We sought, among 14 crystals of space group F-43m, one with a shear modulus of 35.53 GPa, within 2.00 GPa. The shear modulus was calculated for one candidate at a time, using SevenNet-l3i5 in SevenNet 0.13.0.

Below, the candidates are listed together with their volume per atom, taken from earlier calculations.

| candidate | volume per atom (Å³) |
|---|---|
| CsLiCrO4 | 20.449 |
| MoTeBr | 26.078 |
| VCr4CuS8 | 17.783 |
| HfSiO4 | 23.383 |
| MgZnAl4Se8 | 22.285 |
| ZrNi4Pd | 13.071 |
| AlW4S8 | 17.922 |
| ZnGa4CdO8 | 11.411 |
| TaWMo2 | 16.488 |
| Ta4AlTe8 | 27.490 |
| TiSiO4 | 20.991 |
| MgAl4SnO8 | 10.886 |
| TaAlWMo | 15.971 |
| ZrSiO4 | 24.070 |

In earlier results for crystals of space group F-43m, those with a larger volume per atom were mostly found to have a lower shear modulus, and the candidates were selected accordingly. With ZrSiO4 as the first candidate, the shear modulus is 19.10 GPa. Next, AlW4S8 was chosen for its smaller volume per atom of 17.922 Å³, since the previous value was too low. It yields 32.48 GPa. From the last two results, a straight line meets the target at a volume per atom of roughly 16.521 Å³. Among those left, TaWMo2 is nearest with 16.488 Å³, and its result is 47.27 GPa. Following the linear estimate of about 17.626 Å³ for the volume per atom, the next candidate was VCr4CuS8 (17.783 Å³), which yields 34.51 GPa. This value for VCr4CuS8, 34.51 GPa, meets the target, completing the search.